Question for this entry: at which biaxial strain in the (0001) plane does the band gap of MgZn3S4 (P3m1) come to 3.612 eV (within 0.003 eV)? I answer it with HSE06 runs in VASP. Geometries: relaxed earlier with PBEsol, then kept fixed for these calculations. I can only run the calculations at -1.5, -0.75, 0, +0.75 and +1.5 %.

First setting tried: 0 %. Result: 3.584 eV. The value is below the target. To find out which way to move, I ran +1.5 %, which gives 3.501 eV. The linear estimate from the last two runs is about -0.51 %. I used -0.75 %, the closest setting, and got 3.603 eV. Right direction, not far enough. Next is -1.5 %, further on, which gives 3.610 eV. This is within tolerance, so the search ends after four runs.